Among 13 crystals of space group I4/mmm, we look for a maximum zone-centre phonon frequency without LO shift of 104.6 cm⁻¹, within 20.0 cm⁻¹. Calculations with PBEsol in CP2K handle one candidate at a time.

Earlier calculations already give the mean nearest-neighbour distance of each candidate. The table below lists them.

```
candidate   mean nearest-neighbour distance (Å)
CaIr2As2                                   2.62
LaC2                                       1.74
LaSi2                                      2.49
Cs2PdI6                                    3.02
Al3Sn                                      3.01
Mn2Al                                      2.39
TaGe2                                      2.77
ScRe5Sn2C2                                 2.25
Ba2HfSe2S2                                 2.75
WSi2                                       2.60
Cs5Sr2Bi3                                  3.78
MoGe2                                      2.70
LiHf2                                      3.02
```

Earlier results for crystals of space group I4/mmm show a pattern. Those with a larger mean nearest-neighbour distance mostly have a lower maximum zone-centre phonon frequency without LO shift. That helps steer the search.

Starting with Ba2HfSe2S2, we get 351.6 cm⁻¹. That is too high, so the next candidate should have a larger mean nearest-neighbour distance. The choice is Cs2PdI6, whose mean nearest-neighbour distance is 3.02 Å. It gives 212.6 cm⁻¹. The result is too high. The next pick is Cs5Sr2Bi3, with a larger mean nearest-neighbour distance of 3.78 Å. It returns 107.5 cm⁻¹. It lies within the tolerance, so this is the crystal that was sought. The search took three runs.